We ask at which pressure the lattice parameter b of Ge2Sn2TeSe2S (Pm) reaches 4.01 Å, within 0.01 Å, and answer this with rev-vdW-DF2 calculations in VASP 6.6.1. Runs are available at 0, 1.5, 3 and 4.5 GPa and at no other settings.

Beginning at 0 GPa, we find 4.05 Å. The value so far is too high. Since pressure usually shortens the lattice parameters, the next run moved to 1.5 GPa, which gave 4.03 Å. Following a straight line through the two most recent runs, we expect the target around 3.0 GPa. At 3 GPa, the nearest available setting, we obtain 4.00 Å. That result lies within the tolerance, and no further runs were needed. The search took three runs in total.